There are 11 crystals that contain nitrogen to choose from. We want one with a minimum direct gap of 2.74 eV, give or take 0.08 eV. Each candidate is calculated in turn with LDA in SIESTA. These calculations start from structures that were already relaxed with PBE.

Here are the candidates with their mean atomic mass, which is already known.

| candidate | structure | mean atomic mass (u) |
|---|---|---|
| AlInB2N4 | R3m | 27.4 |
| GaAlN2 | R3m | 31.2 |
| Y3GaN4 | R-3m | 49.1 |
| Al2Ga3In3N8 | P3m1 | 45.0 |
| Y2Sc2Al3N7 | R-3m | 31.9 |
| ScGaN2 | P3m1 | 35.7 |
| AlBN2 | R3m | 16.5 |
| Si3Ge3N8 | R3 | 29.6 |
| Y2GaN3 | P3m1 | 48.3 |
| Sc2AlN3 | P-3m1 | 26.5 |
| AlGa2N3 | P6_3mc | 34.7 |

Earlier results for crystals that contain nitrogen show a pattern. Those with a higher mean atomic mass mostly have a smaller minimum direct gap. This guides the choice of the next candidate.

The first candidate is Si3Ge3N8. Its minimum direct gap comes out at 2.95 eV.

Too high. Y2Sc2Al3N7 has a higher mean atomic mass, namely 31.9 u, so it comes next. It gives 1.21 eV.

Draw a straight line through the last two points. It reaches the target at a mean atomic mass of roughly 29.9 u. GaAlN2, at 31.2 u, is the closest match left. It gives 2.70 eV.

That is close enough to 2.74 eV. The search among the crystals ends here.